## Screening crystals of three elements for a target mean nearest-neighbour distance

The aim of this numerical experiment is to find, among 12 crystals of three elements, one whose mean nearest-neighbour distance is 1.90 Å within 0.03 Å. The mean nearest-neighbour distance is calculated with PBEsol in Quantum ESPRESSO 7.5, one candidate at a time. The candidates are listed below together with their mean atomic mass, which is known beforehand.

| candidate | structure | mean atomic mass (u) |
|---|---|---|
| Cu4SeO | P-43m | 58 |
| Rb2MgF4 | I4/mmm | 39 |
| Hg6Te5Se | P3m1 | 160 |
| HfNF | half-Heusler | 70 |
| Hf4CN2 | I-4m2 | 108 |
| Cu3AsS4 | I-42m | 49 |
| YNbO4 | P2_1/c | 41 |
| MgTa2O6 | P4_2/mnm | 54 |
| NiIr4Si10 | I4/m | 74 |
| CaMoO4 | I4_1/a | 33 |
| Cu7Ag2Pt3 | P-4m2 | 104 |
| AgIrRu2 | C2/m | 126 |

Since earlier results for crystals of three elements show a larger mean nearest-neighbour distance mostly accompanying a higher mean atomic mass, this relation serves as a guide in the search.

The first candidate is AgIrRu2, for which the mean nearest-neighbour distance comes out as 2.64 Å. Since the result lies above the target, we turn to a crystal with a lower mean atomic mass, namely CaMoO4 at 33 u. It gives 1.89 Å. This crystal thus meets the target within the tolerance, which concludes the search after two runs.